Here the goal is a lattice parameter c of 7.852 Å for Ti2SnPbO6 (P4/mmm), within 0.004 Å, and the setting to vary is pressure. All runs use PBE in VASP 6.6.1. Runs were only possible at 0, 1.5, 3, 4.5 and 6 GPa, so the answer is limited to those points.

The first run, at 0 GPa, gives 7.915 Å.
So far the result is too high, and pressure usually shortens the lattice parameters. That points to 3 GPa, and running it gave 7.871 Å.
Drawing a straight line through the last two points puts the target near 4.3 GPa. At 4.5 GPa, the closest setting available, the result is 7.851 Å.
With that, the target is met within tolerance and no further runs are needed.